Target change in volume per atom in point defects in crystals that contain selenium

Goal: a change in volume per atom of 4.650 %, within 0.200 %, among 11 point defects in crystals that contain selenium. Method PBE+D3, program SIESTA, one crystal per run. Candidates with their distance to the site's neighbours, as calculated before:

| candidate | crystal structure | defect | mean distance to neighbours (Å) |
|---|---|---|---|
| Mg2Hg2SeS3 | P3m1 | 12.5% Al | 2.322 |
| Sb6Te8Se | Cm | 12.5% As | 3.028 |
| GaIn3Se4 | P3m1 | 25% Sb, −2% biaxial strain in the (0001) plane | 2.929 |
| Cd4Se3S | Cm | 16.7% As | 2.603 |
| SnSeS | P-3m1 | I-doped, cell of 24 atoms | 3.072 |
| ZnCd2SeS2 | Imm2 | 10% In | 2.590 |
| Ga2SeS | R3m | Te-doped, cell of 28 atoms | 2.673 |
| Cd5Te3Se2 | I-4m2 | 20% Sb | 3.098 |
| GaInSe2 | P-6m2 | Cd-doped, cell of 32 atoms | 2.627 |
| Zn2SeS | R3m | 14.3% P | 2.316 |
| Cd4SeS3 | P-43m | P-doped, cell of 32 atoms | 2.505 |

For point defects in crystals that contain selenium, earlier results give a trend: where the distance to the site's neighbours is larger, the change in volume per atom is mostly larger. The choice of candidates follows this.

Zn2SeS with 14.3% P first. Result 0.061 %. Below target, so larger distance to the site's neighbours next: GaIn3Se4 with 25% Sb, distance to the site's neighbours 2.929 Å, gives 3.467 %. This is too low, so the next candidate has a larger distance to the site's neighbours: I-doped SnSeS, with 3.072 Å. It gives 3.414 %. Against the heuristic: I-doped SnSeS is further from the target. Distance to the site's neighbours is not all that counts. Continuing. To bring the result up, Cd5Te3Se2 with 20% Sb is calculated next, with a larger distance to the site's neighbours of 3.098 Å. It gives 4.785 %. That meets the target of 4.650 %, so this crystal is the one looked for. Stopped after four runs.